The question addressed here is the biaxial strain in the (0001) plane needed for the mean nearest-neighbour distance of Si3Ge3N8 (R3) to reach 1.7516 Å within 0.0020 Å. It is answered by PBEsol calculations run in VASP. Calculations are available only at -4.5, -3, -1.5 and 0 %.

The first run, at 0 %, gives 1.7651 Å. So far the value is too high. It is known that stretching a crystal usually moves its atoms apart. The next run accordingly used -3 % and obtained 1.7407 Å. A straight line through the last two runs reaches the target at about -1.7 %. The nearest available setting is -1.5 %, which gives 1.7523 Å. With this result inside the tolerance, the search is complete.